Which of 15 crystals of space group R-3m has a formation energy of -0.544 eV/atom, within 0.070 eV/atom? The candidates are calculated one by one with revTPSS in VASP. Prior to the search, the mean atomic mass of each candidate is known. These values are given below.

\begin{tabular}{lr}
\hline
candidate & mean atomic mass (u) \\
\hline
Rb2CdSe2O6 & 48.84 \\
AgSn & 113.29 \\
CdCN2 & 38.11 \\
Si5SnN8 & 26.51 \\
CoPt & 127.01 \\
CaGe2 & 61.78 \\
CoPd & 82.68 \\
K2CdSe2O6 & 40.41 \\
PtIr & 193.65 \\
Na2HCl & 20.61 \\
CdSiN2 & 42.13 \\
AgHF2 & 36.72 \\
NaHF2 & 15.50 \\
CoRh & 80.92 \\
CdGeN2 & 53.26 \\
\hline
\end{tabular}

In earlier results for crystals of space group R-3m, the mean atomic mass and the formation energy mostly rise together: a higher mean atomic mass goes with a higher formation energy. This is used to select candidates.

A first calculation for Si5SnN8 yields -0.732 eV/atom. With the value too low, AgHF2 is chosen next for its higher mean atomic mass of 36.72 u. Its result is -1.106 eV/atom. The result for AgHF2 does not follow the rule of thumb, as it moved away from the target. The mean atomic mass is therefore not all that matters, and the search is continued. As the value falls short of the target, the next candidate is chosen with a higher mean atomic mass. This is CaGe2 (61.78 u), which yields -0.555 eV/atom. The result matches the target of -0.544 eV/atom, so this is the crystal that was looked for.